### Selecting from crystals with the cubic perovskite structure by mean nearest-neighbour distance

The mean nearest-neighbour distance is to be 2.05 Å, within 0.02 Å, for one of 11 crystals with the cubic perovskite structure. Candidates are calculated singly with r2SCAN, using the unnamed plane-wave code.

The candidates are listed below with their mean atomic mass, which is known beforehand.

```
candidate,mean atomic mass (u)
SrSbO3,51
BaNbO3,56
NaNbO3,33
MgTiO3,24
KCoF3,31
CaNbO3,36
SrNbO3,46
CsPbCl3,89
CsSnF3,62
BaZrS3,65
SrPbO3,69
```

We are guided by earlier results for crystals with the cubic perovskite structure: where the mean atomic mass is higher, the mean nearest-neighbour distance is mostly larger as well. Candidate 1 is NaNbO3, with a mean nearest-neighbour distance of 2.14 Å. Since the value exceeds the target, we choose a lower mean atomic mass: MgTiO3 (24 u), which gives 2.06 Å. That is close enough to the target, so this crystal is the answer.